PBE calculations in CP2K are used to find the biaxial strain in the (010) plane at which the density of states near the Fermi level of LaMnSi2 (Cmcm) equals 0.321 states/eV per atom to within 0.003 states/eV per atom. The crystal structures used here had been relaxed beforehand with PBEsol. Runs are available at -2, -1, 0, +1 and +2 % and at no other settings.

We begin at +2 % and obtain 0.422 states/eV per atom. With the first run at a limit of the range and its value too high, the remaining choices all lie on one side. The run at +1 % yields 0.378 states/eV per atom. At 0 %, the available setting closest to the linear estimate of -0.3 % from the last two runs, the result is 0.347 states/eV per atom. The linear estimate from the last two runs is about -0.8 %. The nearest setting we can use is -1 %, and it gives 0.329 states/eV per atom. The last step went the right way but not far enough, so the next run is at -2 %, further on. It gives 0.322 states/eV per atom. This is within the tolerance, so the search is complete.